Using PBE in VASP, we calculate the mean nearest-neighbour distance of Nb5Cu4Si4 (I4/m) at several values of the biaxial strain in the (001) plane until it reaches 2.4452 Å, within 0.0004 Å. Calculations are available only at -0.5, 0, +0.5 and +1 %, so the answer has to be chosen from among these settings.

A first calculation at +0.5 % yields 2.4505 Å.

The result up to now is too high. It is known that stretching a crystal usually moves its atoms apart, so the setting should be changed in that sense, and we therefore try -0.5 %, obtaining 2.4451 Å.

Since this lies within the tolerance of the target value, we stop here, having made two runs in total.